# Finding the strain along [0001] under uniaxial stress at which AgPt (WC type) reaches a target density

The question for AgPt (WC type) is this: at which strain along [0001] under uniaxial stress does its density come to 15.874 g/cm³, within 0.009 g/cm³? Calculations with WC in GPAW will tell us. In answering this, we are restricted to the settings at which a run can be made, namely 0, +0.75, +1.5 and +2.25 %.

Our first run is made at 0 % and returns 15.936 g/cm³. So far the result is too high. Physics tells us that stretching a crystal usually lowers its density, and following that hint we move to +0.75 %, where the value comes out at 15.876 g/cm³. Since this is within the tolerance of the target, the search ends at this point.